We seek the biaxial strain in the (0001) plane at which the band gap of LiScS2 (R-3m) comes to 1.26 eV, within 0.02 eV. Each run is a calculation with PBE in CP2K. The settings open to calculation are -3, -2, -1 and 0 %.

We begin at −2 %. The result is 1.37 eV.

The value exceeds the target. To learn the direction, we try −3 %, which gives 1.26 eV.

The tolerance is satisfied. The search therefore ends.